Ionisation energy across films with (100) faces: looking for a match

Goal: among 13 films with (100) faces, one with an ionisation energy of 5.365 eV, within 0.100 eV. I run PBE in VASP on the candidates one after the other. Listing the mean nearest-neighbour distance of each candidate, taken from calculations done before:

| candidate | crystal structure | film | mean nearest-neighbour distance (Å) |
|---|---|---|---|
| AlIn2AsP2(100) | Imm2 | 8.3 Å | 2.45 |
| LaTi2TaO8(100) | I-4m2 | 7.1 Å | 1.88 |
| Sr2ZrSnO6(100) | I4/m | 8.7 Å | 2.13 |
| Sn4PbSe5(100) | I4/mmm | 4.3 Å | 2.80 |
| ZrO2(100) | P4_2/nmc | 5.4 Å | 2.07 |
| KLaPdO3(100) | C2/m | 19.6 Å | 2.23 |
| Al2GaAs2P(100) | I-4m2 | 4.0 Å | 2.37 |
| VAlO4(100) | I-4m2 | 7.4 Å | 1.76 |
| LaAlO3(100) | I4/mcm | 5.4 Å | 1.96 |
| ZnGeN2(100) | Pna2_1 | 8.3 Å | 1.85 |
| AlGaO3(100) | C2/m | 11.8 Å | 1.86 |
| GeO2(100) | rutile | 6.7 Å | 1.87 |
| Mg5Te2S3(100) | I-4m2 | 8.6 Å | 2.52 |

For films with (100) faces, earlier results suggest that when the mean nearest-neighbour distance is larger, the ionisation energy is mostly lower. That guides my next pick.

The first candidate is ZnGeN2(100), and its ionisation energy comes out as 5.506 eV. That is too high, so next is a crystal with a larger mean nearest-neighbour distance: GeO2(100), at 1.87 Å. It gives 8.438 eV. Against the rule of thumb, GeO2(100) took the result further from the target, which shows the mean nearest-neighbour distance is not all that matters. To bring the value down I chose Mg5Te2S3(100), whose mean nearest-neighbour distance of 2.52 Å is larger. Its result is 5.428 eV. That matches 5.365 eV within tolerance, so I have my crystal.